Question: which of these 17 crystals of space group P4/mmm reaches a Debye temperature of 493 K, within 20 K? I answer it by calculating candidates one by one with PET-MAD-S 1.6 in UPET 0.3.1. From earlier calculations, the candidates have the following volumes per atom.

| candidate | volume per atom (Å³) |
|---|---|
| BaNa4S2Cl2 | 29.774 |
| Na2TiCrO6 | 10.620 |
| Cs2GeSnBr6 | 36.856 |
| CsGeI2F | 33.214 |
| CsRbF2 | 24.943 |
| Ti2RuMo | 15.210 |
| Ta2Al5Cu | 15.250 |
| NbW3 | 16.430 |
| VMoC2 | 9.739 |
| Al2CoRu | 12.405 |
| HfTiCN | 11.005 |
| Al5InN6 | 9.158 |
| VZn2Al | 13.693 |
| HfNbC2 | 11.754 |
| HfNbGe2 | 18.796 |
| ZrNbC2 | 12.078 |
| WMoO6 | 13.645 |

I choose using a trend from earlier results for crystals of space group P4/mmm: where the volume per atom is larger, the Debye temperature is mostly lower.

My first choice is Ti2RuMo, which gives 387 K. To bring the value up I need a smaller volume per atom, so I calculate HfTiCN (11.005 Å³) and find 624 K. I draw a straight line through the last two results. It meets the target at a volume per atom near 13.329 Å³, so I take WMoO6, with 13.645 Å³, and get 625 K. The result for WMoO6 moved away from the target, against the rule of thumb. So the volume per atom is not all that counts, and I continue the search. To bring the value down I need a larger volume per atom, so I calculate VZn2Al (13.693 Å³) and find 479 K. Answer: VZn2Al. Its value of 479 K meets the target after four runs.